# Finding the strain along [100] under uniaxial stress at which MnS (Cmc2_1) reaches a chosen transverse strain

Using GPAW 26.7.0 with PBEsol, several runs were made to find the strain along [100] under uniaxial stress at which MnS (Cmc2_1) has a transverse strain of -0.258 %, allowing a difference of 0.050 %. Only a fixed set of settings is available for the runs, namely -1.5, -0.75, +0.75 and +1.5 %.

Starting at -1.5 %, the calculated value is 0.525 %.

At this stage the value is too high. Since a crystal that is stretched in one direction usually shrinks across it, the search moved to +0.75 %, and the calculation there gave -0.257 %. The result is within the tolerance, so the search is complete after two runs.